We look for the pressure that brings the lattice parameter a of CdGeBr2O2 (Pmm2) to 3.3821 Å, with a tolerance of 0.0030 Å, using LDA calculations in SIESTA. The set of available settings is limited to 0, 1.5, 3 and 6 GPa.

We start at 0 GPa, which gives 3.3970 Å.

Our value is too high. It is known that pressure usually shortens the lattice parameters, so the search continues with 1.5 GPa. This gives 3.3802 Å. This is within the tolerance, so the search stops here.